The surface energy of films with (111) faces and the search for a target value

We look among 12 films with (111) faces for a surface energy of 0.63 J/m² within 0.07 J/m², calculating one candidate after another with CHGNet 0.3.0 in the chgnet package.

Known mean nearest-neighbour distances of the candidates, from earlier calculations:

```
candidate   crystal structure    film  mean nearest-neighbour distance (Å)
Ti(111)                   fcc  14.2 Å                               2.8057
Pd3Sn(111)         Cu3Au type  11.5 Å                               2.8035
Cu2O(111)               Pn-3m   5.0 Å                               1.8332
Mo(111)                   bcc   7.3 Å                               2.5863
Fe3Ni(111)         Cu3Au type   4.1 Å                               2.5185
Ni3Pd(111)         Cu3Au type   4.2 Å                               2.4468
K2S(111)         antifluorite  17.2 Å                               3.2375
VPt3(111)          Cu3Au type   8.9 Å                               2.6329
Ni3Sn(111)         Cu3Au type   6.4 Å                               2.5479
Fe(111)                   bcc   4.9 Å                               2.3664
Ni(111)                   fcc   4.0 Å                               2.4400
Sn(111)                   fcc   8.2 Å                               3.2990
```

Among films with (111) faces, a larger mean nearest-neighbour distance has mostly gone with a lower surface energy in earlier results, and the choice follows this.

For Fe3Ni(111), tried first, the surface energy comes out at 1.19 J/m². Too high. Next is Pd3Sn(111), whose mean nearest-neighbour distance is larger (2.8035 Å). Result: 0.64 J/m². So this crystal is the one sought.